I wanted one of 8 crystals that contain gallium with a minimum direct gap of 1.1 eV, within 0.1 eV. The candidates were calculated one by one with r2SCAN+SOC in VASP. Structural relaxation was done separately, with r2SCAN, before any of these values were calculated. For each candidate, the mean atomic mass is already available:

```
candidate         mean atomic mass (u)
AgGaS2 (P-4m2)                   60.43
Ga2AsP (P-4m2)                   61.34
Ga3Fe (P4_2/mnm)                 66.25
AlGaO3 (R3c)                     28.94
Ga4AsP3 (P-43m)                  55.84
Ga4SbP3 (P-43m)                  61.70
GaAgSe2 (P-4m2)                  83.88
Al3GaSbAs3 (R3m)                 62.15
```

Looking at earlier results for crystals that contain gallium, those with a higher mean atomic mass tend to have a smaller minimum direct gap. I used that to pick candidates.

The first candidate is Al3GaSbAs3, and its minimum direct gap comes out at 0.4 eV.

That's below the target. Next is Ga4AsP3, whose mean atomic mass is lower at 55.84 u, and it gives 1.5 eV.

A straight-line fit to the last two points suggests a mean atomic mass of about 58.13 u. That makes AgGaS2 (60.43 u) the best remaining pick, and it comes out at 1.1 eV.

It's within the tolerance, so this is the one. Total: three runs.